To identify a crystal with a formation energy of -1.541 eV/atom (tolerance 0.100 eV/atom) among 17 crystals of space group C2/c, candidates were calculated sequentially with PBE in CP2K.

Values of mean nearest-neighbour distance for each candidate, from earlier calculations, are listed below.

```
candidate	mean nearest-neighbour distance (Å)
Li2PbO3	2.187
NaGaSi2O6	1.740
NaLiV2O6	1.800
BiVO4	1.910
Zr3HfO8	2.062
AuSbS2	2.399
ScCuSi2O6	1.686
Ti3CN2	2.124
TiSiGe	2.591
NiP2	2.211
ScTaO4	1.939
Al2Ge2O7	1.762
PdP2	2.274
CuSbS2	2.340
PtAs2	2.457
HfTaMoC3	2.216
GaCuSi2O6	1.677
```

Earlier results for crystals of space group C2/c show that those with a larger mean nearest-neighbour distance mostly have a higher formation energy. This guides the choice of candidates.

The search starts with NaLiV2O6, which gives -2.344 eV/atom. Since the value is below the target, Zr3HfO8 is chosen next for its larger mean nearest-neighbour distance of 2.062 Å. It yields -3.452 eV/atom. For Zr3HfO8, the value shifted in the wrong direction. The mean nearest-neighbour distance therefore does not determine the result alone, and further candidates are needed. Since the value is below the target, TiSiGe is chosen next for its larger mean nearest-neighbour distance of 2.591 Å. It yields -0.464 eV/atom. A linear estimate from the last two results gives a mean nearest-neighbour distance of roughly 2.400 Å. The closest remaining candidate is AuSbS2 (2.399 Å), with a result of -0.134 eV/atom. The result for AuSbS2 moved away from the target, contrary to the rule of thumb, so the mean nearest-neighbour distance is not the only factor. The search continues. Since the value is above the target, Li2PbO3 is chosen next for its smaller mean nearest-neighbour distance of 2.187 Å. It yields -1.423 eV/atom. Since the value is above the target, Ti3CN2 is chosen next for its smaller mean nearest-neighbour distance of 2.124 Å. It yields -1.534 eV/atom. The result matches the target, which identifies this crystal as the one sought and ends the search.